Out of 12 crystals that contain boron, we want the one with a minimum direct gap of 2.6 eV within 0.4 eV. The minimum direct gap comes from GLLB-SC calculations in GPAW, done candidate by candidate. Keep in mind that the geometries were taken from an r2SCAN relaxation done beforehand.

The candidates and their known mean atomic mass are listed in the table below.

| candidate | structure | mean atomic mass (u) |
|---|---|---|
| Al2BN3 | P6_3mc | 18 |
| BP | zinc blende | 21 |
| AlB2N3 | Cc | 15 |
| FeB2 | Pnma | 26 |
| ZrBN2Cl | I-4m2 | 33 |
| Ga7BAs8 | Pm | 69 |
| Y2AlBN4 | Cm | 34 |
| BAs | zinc blende | 43 |
| B2PN | P-4m2 | 17 |
| Ga7BP8 | Pm | 47 |
| B2O3 | P3_121 | 14 |
| BN | zinc blende | 12 |

Among crystals that contain boron, a higher mean atomic mass mostly goes with a smaller minimum direct gap, according to earlier results. This tells us where to look first.

We start with B2PN, which gives 0.8 eV. Since we fell short, we look for a lower mean atomic mass. B2O3, at 14 u, gives 11.2 eV. To bring the value down we choose a higher mean atomic mass: AlB2N3 has 15 u and gives 6.2 eV. Closing this search with no result. The mean atomic mass we need lies between 15 u and 17 u, judging from the results and from the rule we used to choose candidates. There is no candidate left untried in that range. Our best result was 0.8 eV, obtained for B2PN.